### Searching crystals that contain tin for a target minimum direct gap

The runs below search 12 crystals that contain tin for one with a minimum direct gap of 1.31 eV, within 0.08 eV. Candidates are taken in turn, and each is calculated with LDA (VWN) in FLEUR. Structural relaxation was done in a separate, earlier step with r2SCAN+rVV10, and the values here were computed on the resulting structures. For every candidate, the mean atomic mass is known in advance and is listed in the following table.

```
candidate,structure,mean atomic mass (u)
PtSnS4,P2/m,73.7
SnO,Pmn2_1,67.4
Sn3TeSe5,R3,97.6
SnPbSeS,Amm2,109.2
SnS2,P6_3mc,60.9
SnICl,Pnma,93.7
GeSnSeS,P2_1/m,75.6
SnS,Cmcm,75.4
GeSnTeSe,Pm,99.5
Ge3SnTeSe3,Pm,87.6
SnPbF4,C222_1,67.0
SnSb2Te4,R-3m,124.7
```

For crystals that contain tin, earlier results show that the mean atomic mass and the minimum direct gap mostly move in opposite directions, with a higher mean atomic mass usually meaning a smaller minimum direct gap. This pattern guided which candidates were tried.

The search begins with SnS, and the calculation gives 0.65 eV.

The result is too low. A crystal with a lower mean atomic mass is chosen next, namely SnS2, with 60.9 u, and the calculation gives 1.36 eV.

This crystal is therefore the one the search was looking for, found after two runs.